### Exercise: tuning the density of Al2GaInN4 (P4/mmm) through the pressure

Exercise: find the pressure for which the density of Al2GaInN4 (P4/mmm) equals 6.26 g/cm³ to within 0.01 g/cm³. We use PBEsol, as implemented in Quantum ESPRESSO. The calculations are limited to the settings 0, 2, 4 and 8 GPa.

At 0 GPa, the calculation gives 6.20 g/cm³.
Physics helps here: pressure raises the density. The current value is too low. So we move to 2 GPa. Its result is 6.26 g/cm³.
The result agrees with the target 6.26 g/cm³ within the tolerance. We stop after two runs.